Finding the share of Hf replaced by Ti that gives HfSe2 (Pca2_1) a chosen lattice parameter a

The aim is to find the share of Hf replaced by Ti at which HfSe2 (Pca2_1) has a lattice parameter a of 6.52 Å, to within 0.02 Å. Each trial setting is calculated with SevenNet-l3i5+D3(BJ) using SevenNet. Runs are available at 0, 25, 50, 75 and 100 % and at no other settings.

Starting at 25 %, we get a result of 6.63 Å. The result is too high, but a single run says nothing about which way to go. A second run at 75 % gives 6.47 Å. Drawing a straight line through the last two points puts the target near 59 %. We run the closest available setting, 50 %, and obtain 6.53 Å. That is within the tolerance, and the search stops here, after three runs in total.